Strain along [111] under uniaxial stress required for a target density in BaTiO3 (cubic perovskite)

This memo describes a search for the strain along [111] under uniaxial stress at which BaTiO3 (cubic perovskite) has a density of 6.298 g/cm³, within 0.006 g/cm³. Each run is a calculation with PET-OMAD-S in UPET 0.3.1. The available settings are limited to -3.6, -2.4, -1.2 and 0 %, and no runs are possible between or beyond them.

A first run at 0 % gives 6.168 g/cm³. So far the result is too low. It is known that stretching a crystal usually lowers its density, and this points to -2.4 % as the next setting. That run gives 6.254 g/cm³. A straight line through the last two runs reaches the target at about -3.6 %. The nearest available setting is -3.6 %, which gives 6.297 g/cm³. With this result inside the tolerance, the search for 6.298 g/cm³ is complete after three runs.